Using r2SCAN in VASP 6.6.1, we calculate the mean nearest-neighbour distance of candidates from a set of 13 crystals that contain lead, one at a time, until one lies within 0.0400 Å of 2.0444 Å. The table below lists the mean atomic mass of each candidate, which is already known.

| candidate | structure | mean atomic mass (u) |
|---|---|---|
| Pb4SeS3 | C2/m | 125.5 |
| SiGe2Pb | R3m | 95.1 |
| CaTi2PbO6 | Amm2 | 43.9 |
| Fe2PtPb | F-43m | 128.5 |
| Pb2As2O7 | Fd-3m | 61.5 |
| PbO | rock salt | 111.6 |
| ScTaPb2O6 | Fm-3m | 73.6 |
| SiGe4Sn2Pb | Pm | 95.4 |
| Si7Pb9 | Cm | 128.8 |
| Ag2PbO2 | C2/c | 91.0 |
| ZnPbS2 | I4/mcm | 84.2 |
| TlPbI3 | Cmcm | 158.5 |
| SrZrTiPbO6 | Pmm2 | 53.0 |

The choice is guided by what earlier results show for crystals that contain lead: where the mean atomic mass is higher, the mean nearest-neighbour distance is mostly larger as well. We start with Si7Pb9, which gives 2.6427 Å. The value is above the target, so we go to a lower mean atomic mass. ScTaPb2O6, with 73.6 u, gives 2.1699 Å. Fitting a straight line to the last two results gives a mean atomic mass of about 58.9 u. The best match left is Pb2As2O7 (61.5 u), which comes out at 2.0173 Å. That matches the target within the tolerance, and the search ends with this crystal.